At which thickness of a film with (100) faces does the mean nearest-neighbour distance of Mg4ZnS5 (C2/m) reach 2.447 Å, within 0.010 Å? I answer this with PET-MAD-S 1.6 calculations in UPET. Keep in mind that the calculations cover just 5.3, 10.6, 15.9 and 21.2 Å. Values in between were not computed.

The first calculation is at 10.6 Å. It gives 2.398 Å. The result falls short of the target, and a single run gives no direction. I therefore try 5.3 Å, which yields 2.281 Å. The last step went the wrong way, so I try 15.9 Å, on the other side. This gives 2.451 Å. This meets the target of 2.447 Å within the tolerance, and the search stops.

The table below lists all the runs I have just described, in the order in which I made them.

| thickness (Å) | mean nearest-neighbour distance (Å) |
|---|---|
| 10.6 | 2.398 |
| 5.3 | 2.281 |
| 15.9 | 2.451 |